This section asks which share of Mn replaced by Hf gives Ta3Mn3Sb2 (Pmm2) a lattice parameter a of 5.22 Å, within 0.02 Å, and answers it with PBE calculations in the unnamed plane-wave code. Calculations can be done at 0, 33.3, 66.7 and 100 % and at no other setting.

The first value, obtained at 33.3 %, is 5.13 Å.

The result falls short of the target, and a single run gives no direction. A second run at 0 % yields 5.08 Å.

A linear estimate from the last two runs puts the target at about 93 %. The nearest available setting, 100 %, gives 5.44 Å.

Since the target falls between the results at 33.3 % and 100 %, a run at 66.7 %, which lies between the two, comes next and gives 5.22 Å.

The result lies close enough to 5.22 Å, so the search stops after four runs.